# Screening crystals that contain hafnium for a chosen formation energy

Among 11 crystals that contain hafnium, one with a formation energy of -0.675 eV/atom, within 0.090 eV/atom, is sought. Candidates are calculated one at a time with PBE in Quantum ESPRESSO. The mean nearest-neighbour distance of the candidates, taken from earlier calculations, is listed below.

| candidate | mean nearest-neighbour distance (Å) |
|---|---|
| Mg2HfTiO6 (Fm-3m) | 2.111 |
| HfTi2Si2 (I4/mmm) | 2.529 |
| Hf2TiPb3O9 (P4/mmm) | 2.185 |
| Hf5Al2C3 (R-3m) | 2.413 |
| Hf5Ti3C4 (P3m1) | 2.355 |
| ZrHfTi2Pb4O12 (Imm2) | 2.038 |
| HfSi (NiAs type) | 2.726 |
| ZrHfTiGeO8 (I-4) | 1.878 |
| HfW3N4 (Cmmm) | 2.161 |
| HfCd (P4/nmm) | 3.073 |
| Hf2AgSb3 (P-4m2) | 2.932 |

Among crystals that contain hafnium, a larger mean nearest-neighbour distance mostly goes with a higher formation energy, according to earlier results. The search uses this. The first candidate is Mg2HfTiO6, with a formation energy of -2.549 eV/atom. Too low. Moving to a larger mean nearest-neighbour distance, the next candidate is HfSi (2.726 Å), which yields -0.439 eV/atom. The last two results, joined by a straight line, suggest a mean nearest-neighbour distance of about 2.657 Å. Among the rest, HfTi2Si2 (2.529 Å) is nearest. It gives -0.617 eV/atom. This crystal is the one looked for, found after three runs.